Which share of Al replaced by Zn gives Al2Cu (CdI2 type) the wanted distance to the site's neighbours

At which share of Al replaced by Zn does the distance to the site's neighbours of Al2Cu (CdI2 type) reach 2.7386 Å, within 0.0004 Å? We answer this with r2SCAN calculations in VASP. The calculations can be set up for the following settings and no others: 0, 5.56, 12.5 and 25 %.

The first run, at 25 %, gives 2.7212 Å.

The first result, taken at an end of the range, was too low. This leaves only one direction open. Running with 12.5 % gives 2.7379 Å.

Still on the same side of the target, we go on to 0 %. This gives 2.7468 Å.

The target lies between the results at 0 % and 12.5 %, so the next run is at 5.56 %. It gives 2.7388 Å.

The value is close enough to the target, so the search ends after four runs.